We look for the biaxial strain in the (10-10) plane at which the Fermi velocity of ScB2 (P6/mmm) equals 6.235 ×10⁵ m/s, allowing a tolerance of 0.010 ×10⁵ m/s. The answer comes from calculations with r2SCAN in the unnamed code. The runs were limited to -1.6, -0.8, 0, +0.8 and +1.6 %, and any answer has to be chosen from among these settings.

At 0 %, the starting point, the result is 6.307 ×10⁵ m/s. That lies too high. To learn which way the value moves, a second run is made at -0.8 %. It gives 6.349 ×10⁵ m/s. A straight line through the last two runs reaches the target at about +1.37 %. The nearest available setting is +1.6 %, which gives 6.212 ×10⁵ m/s. The results at 0 % and +1.6 % bracket the target. A run at +0.8 %, in between, gives 6.262 ×10⁵ m/s. Here the target falls in a gap. The results for the neighbouring settings +0.8 % and +1.6 % lie on either side of 6.235 ×10⁵ m/s, and neither is within the tolerance. The nearest is +1.6 %, which gives 6.212 ×10⁵ m/s. A linear estimate between the two places the target at roughly +1.23 %.